## Looking for the right maximum zone-centre phonon frequency without LO shift among crystals of three elements

The search is for one of 13 crystals of three elements with a maximum zone-centre phonon frequency without LO shift of 324 cm⁻¹, give or take 20 cm⁻¹. Each candidate is calculated in turn with PET-OMAD-S in UPET 0.3.1.

We can start from earlier results, which give the following values of mean nearest-neighbour distance for the candidates.

```
candidate  structure  mean nearest-neighbour distance (Å)
Al4SbAs3        P3m1                               2.4861
GaCuSe2        I-42d                               2.3945
Li2MgPb      Heusler                               2.9166
Ti3MoN2         Imm2                               2.0145
Cu3BrCl2      I4/mmm                               2.4374
Cd8Te7S         Pmmm                               2.8975
HfV3Si4         Pmm2                               2.5169
TaAl2Cu       I4/mmm                               2.6785
Ti3WSi4         Pmm2                               2.6094
WMoN2          P-3m1                               2.1658
Ta3Nb5N8          Pm                               2.1860
Ga2GeTe4       I-4m2                               2.7371
Co2NiSi3      P4/mmm                               2.3861
```

Among crystals of three elements, a larger mean nearest-neighbour distance has mostly gone together with a lower maximum zone-centre phonon frequency without LO shift in earlier results. That helps decide which candidate to try. We start with HfV3Si4, which comes out at 429 cm⁻¹. The result is above the target, so we turn to a crystal with a larger mean nearest-neighbour distance, namely Ga2GeTe4 (2.7371 Å), which gives 192 cm⁻¹. A straight line through the last two results puts the target at a mean nearest-neighbour distance of about 2.6145 Å. Of the crystals left, Ti3WSi4 comes closest, at 2.6094 Å, and it gives 444 cm⁻¹. Drawing a straight line through the last two points suggests a mean nearest-neighbour distance of roughly 2.6702 Å. The nearest remaining candidate is TaAl2Cu (2.6785 Å), which gives 336 cm⁻¹. That matches the target of 324 cm⁻¹, so this crystal is the one the search was after.